We next determine the biaxial strain in the (0001) plane that gives Li2ZrN2 (P-3m1) an elastic constant C12 of 77.02 GPa, within 2.00 GPa, through a series of PBEsol calculations in Quantum ESPRESSO 7.5. Runs are available at -1.6, -0.8, 0, +0.8 and +1.6 % and at no other settings.

A first run at 0 % returns 68.40 GPa. Since the result is too low and one run alone does not show the direction, a second run followed at -0.8 %. It yields 76.58 GPa. That result lies within the tolerance, and no further runs were needed. The search took two runs in total.